Goal: a Debye temperature of 193 K, within 8 K, among 8 crystals that contain magnesium. Candidates are calculated singly with PBE+D3 in SIESTA.

Before the search, the volume per atom of each candidate is known from previous calculations, as listed below.

```json
[
  {"candidate": "MgSe (rock salt)", "volume per atom (Å³)": 20.73},
  {"candidate": "MgTe (zinc blende)", "volume per atom (Å³)": 33.74},
  {"candidate": "Mg2SeS (R3m)", "volume per atom (Å³)": 24.70},
  {"candidate": "Mg4TeSe3 (P-43m)", "volume per atom (Å³)": 28.07},
  {"candidate": "MgZnAl4O8 (F-43m)", "volume per atom (Å³)": 9.70},
  {"candidate": "MgTe (rock salt)", "volume per atom (Å³)": 26.33},
  {"candidate": "CaMgGe (half-Heusler)", "volume per atom (Å³)": 25.51},
  {"candidate": "Rb2CaMgF6 (Fm-3m)", "volume per atom (Å³)": 15.98}
]
```

Among crystals that contain magnesium, a larger volume per atom mostly goes with a lower Debye temperature, as earlier results show. The search uses this to pick candidates.

1. We start with MgTe (rock salt) and obtain 307 K.
2. The value exceeds the target. A crystal with a larger volume per atom is next, Mg4TeSe3 with 28.07 Å³, and it gives 227 K.
3. Too high, so we move to a larger volume per atom. For MgTe (zinc blende), with 33.74 Å³, the result is 179 K.

Outcome of the search: no crystal found. The guiding rule, applied to the data collected, narrows the volume per atom of the wanted crystal to the range from 28.07 Å³ to 33.74 Å³. No candidate left untried has a volume per atom inside it. Closest so far: MgTe (zinc blende), at 179 K.